**Locating a specified band gap among crystals that contain zirconium**

Which of 13 crystals that contain zirconium has a band gap of 2.837 eV within 0.200 eV? Candidates are calculated one at a time with PBEsol in GPAW with local orbitals.

Each candidate's mean atomic mass is available in advance, as listed:

```
candidate      structure  mean atomic mass (u)
ZrTiPb2O6           Pmm2                 64.95
ZrO2                Pnma                 41.07
ZrSi3O8             C2/m                 25.29
ZrPtGe2           Pmn2_1                107.89
Zr3HfPb8              Cm                175.81
ZrHf4SnO12          I222                 61.99
ZrSiO4             F-43m                 30.55
ZrNbF6             Fm-3m                 37.26
ZrCoBi      half-Heusler                119.71
ZrTaWC3             P3m1                 82.01
ZrTiO4            Pmn2_1                 33.85
SrZrFe4Ge4          C2/m                 69.27
ZrTaO4            I4_1md                 56.03
```

The choice of candidate follows a trend seen in earlier results for crystals that contain zirconium. There, a higher mean atomic mass mostly comes with a smaller band gap. The first candidate is ZrTiO4, with a band gap of 3.164 eV. The last value is too high. Moving to a higher mean atomic mass, the next candidate is ZrO2, with 41.07 u. It gives 2.768 eV. This is the crystal sought, and the search ends.